AgAuF4 (I4/mcm): biaxial strain in the (001) plane required for a given in-plane stress

Calculations with PBEsol in GPAW 26.7.0 are used to find the biaxial strain in the (001) plane at which the in-plane stress of AgAuF4 (I4/mcm) equals 1.09 GPa to within 0.10 GPa. Only -2, -1, +1 and +2 % are available as settings for the runs.

The initial calculation is made at +1 % and returns 0.54 GPa. Status: the value is too low. It is known that more stretching needs more tensile stress. Setting +2 % lies on the side this indicates, and its result is 1.04 GPa. The search ends here, since the result is close enough to the target. Total: two runs.